**Selecting among crystals that contain silicon by effective hole mass**

The question to be answered is which of 13 crystals that contain silicon has an effective hole mass of 1.319 mₑ, within 0.060 mₑ. The effective hole mass is calculated for one candidate at a time with PBE in VASP 6.6.1.

Earlier calculations give the minimum direct gap of the candidates, which is tabulated below.

| candidate | minimum direct gap (eV) |
|---|---|
| ScInSiGeO7 (P1) | 3.15 |
| Si4Ge (Imma) | 0.49 |
| ScTaSi2O8 (I-4) | 3.58 |
| SiGe3N4O2 (P1) | 3.11 |
| HfSi2GeO8 (P3m1) | 3.91 |
| SiGeO4 (I4_1md) | 2.68 |
| HfSiGe4N8 (C2/m) | 0.89 |
| HfSiO4 (P-3m1) | 3.92 |
| Sc2Si3N4O3 (P-42_1m) | 2.87 |
| Ti3Si3N8 (Pm) | 2.02 |
| Ti3Si3N8 (R-3m) | 1.46 |
| Si5PbC6 (P31m) | 2.53 |
| TiSiC2 (Cm) | 1.02 |

For crystals that contain silicon, earlier results indicate that the effective hole mass is mostly larger where the minimum direct gap is larger. This trend is used in choosing the next candidate.

The first candidate is ScTaSi2O8, and its effective hole mass is found to be 1.504 mₑ. A value above the target calls for a crystal with a smaller minimum direct gap. The choice falls on SiGe3N4O2 (3.11 eV), which yields 1.626 mₑ. For SiGe3N4O2, the value departs from the target instead of approaching it, which shows that the minimum direct gap is not the only factor. The search goes on. As the result is too high, Si5PbC6 is taken next, its minimum direct gap of 2.53 eV being smaller. The calculation gives 0.633 mₑ. A straight line through the last two results puts the target at a minimum direct gap of about 2.93 eV. Of the remaining candidates, Sc2Si3N4O3 comes nearest (2.87 eV), and it gives 1.931 mₑ. A straight-line estimate gives a minimum direct gap of approximately 2.71 eV for the target. Of the candidates left, SiGeO4 lies nearest, at 2.68 eV, and a value of 1.312 mₑ is found. This result is within the tolerance of the target, so the search among the crystals is complete.